This search seeks the biaxial strain in the (0001) plane at which the volume per atom of LiMg7 (P-6m2) equals 22.398 Å³ within 0.030 Å³, computed with PBEsol in the unnamed code. Calculations are available only at -0.5, 0, +0.5 and +1 %.

Starting at 0 % gives 22.022 Å³. The current value is too low, and stretching a crystal usually gives it more volume. The search therefore moves to +1 %, with 22.384 Å³. This satisfies the tolerance, and the search is complete after two runs.